The task is to find, among 9 crystals that contain tellurium, a crystal with a density of 6.7 g/cm³. The tolerance is 0.1 g/cm³. The calculations use PBEsol in VASP 6.6.1, one candidate at a time.

The mean atomic mass of all candidates is already available. It is listed below.

| candidate | structure | mean atomic mass (u) |
|---|---|---|
| Cd4Te3Se | P-4m2 | 114 |
| Cd3SnTe4 | P4/mmm | 121 |
| GaInTe3 | R32 | 113 |
| MnHgTe2 | Pmmm | 128 |
| CdSnTeSe | P4mm | 109 |
| Y3Te3N | P-62m | 95 |
| Ag2Pb2TeC | P-6m2 | 128 |
| Zn4SnTe4Se | R3m | 97 |
| GaTlTe2 | P4/mmm | 132 |

Within crystals that contain tellurium, crystals with a higher mean atomic mass mostly show a higher density. This comes from earlier results. It guides which candidate we try.

First, MnHgTe2 is calculated. Its density is 8.4 g/cm³.

This is above the target. A lower mean atomic mass should help. CdSnTeSe has a mean atomic mass of 109 u, and its result is 6.7 g/cm³.

The result lies within the tolerance. So this is the crystal sought.